For CdO (rock salt), the aim is to find the biaxial strain in the (001) plane at which the strain normal to the plane comes to 1.68 % within 0.20 %. Calculations with r2SCAN, carried out in the unnamed plane-wave code, settle the matter. Runs are possible at no settings other than -1.6, -0.8, +0.8 and +1.6 %, so the question can be answered only to within the spacing of this set.

The first run, at −0.8 %, gives 0.84 %. It is known that a crystal that is stretched in a plane usually gets thinner across it. With the current value too low, this fixes the side on which the search must continue, and the run with −1.6 % returned 1.71 %. This meets the target 1.68 % within the tolerance, which concludes the search after two runs.